Finding a suitable density among crystals that contain cobalt

This example shows how to search 11 crystals that contain cobalt for a density of 5.263 g/cm³, to within 0.300 g/cm³, by calculating the density of one candidate at a time with PBE in VASP. The mean atomic mass is already known for all the candidates. It is listed below.

```
candidate,mean atomic mass (u)
AlCo2Ni (Pmmm),50.89
MnCoNi3Pt3 (P-4m2),109.40
AlCo (NiAs type),42.96
ZrHfCo4SiGe3 (Amm2),75.14
Fe2Co7Ni (P3m1),58.29
MnCoTeSe (P3m1),80.11
VCoO4 (Cmmm),28.98
CoNiSi (Pmn2_1),48.57
ScCoSi (Fmmm),43.99
AlCo6Mo (P4/mmm),59.57
CoIrRu2 (I4/mmm),113.32
```

In earlier results for crystals that contain cobalt, the mean atomic mass and the density mostly rise together, with a higher mean atomic mass going with a higher density. This tells us which candidate to pick.

We begin with CoNiSi, which gives a density of 7.461 g/cm³. Too high. Following the rule of thumb, we move to a lower mean atomic mass and try VCoO4 (28.98 u), which gives 5.164 g/cm³. That falls within the tolerance, so the search among the crystals is complete.